Calculations with PBE in VASP 6.6.1 are used to find at which biaxial strain in the (001) plane the density of Pt2Ru2Si3Ge (Pm) comes to 10.900 g/cm³, within 0.030 g/cm³. Calculations can be done at -3, -1.5, 0, +1.5 and +3 % only.

We start at 0 %. The result is 10.538 g/cm³. So far the value is too low. We know that stretching a crystal usually lowers its density. The search therefore moves to -3 % and obtains 10.892 g/cm³. This lies within the tolerance. The search stops here, after two runs.